We search 9 crystals of two elements for one with a minimum direct gap of 7.2 eV, give or take 0.3 eV, running RPBE in Elk for one candidate at a time. We take structures that were relaxed beforehand with PBEsol, not with the method of these calculations. Known beforehand for all candidates, the mean atomic mass is:

```
candidate,mean atomic mass (u)
BaSe (rock salt),108.15
TlBr (CsCl type),142.14
LiH (rock salt),3.97
ScF3 (P-3m1),25.49
PbTe (rock salt),167.40
LuF3 (P-3m1),57.99
MgF2 (rutile),20.77
CaCl2 (fluorite),36.99
InP (zinc blende),72.90
```

Earlier results for crystals of two elements show that those with a higher mean atomic mass mostly have a smaller minimum direct gap. This guides the choice of candidates.

TlBr goes first, with a minimum direct gap of 1.8 eV. That is too low, so we move to a crystal with a lower mean atomic mass: MgF2, at 20.77 u. It gives 7.4 eV. This is the crystal we want, and the search ends.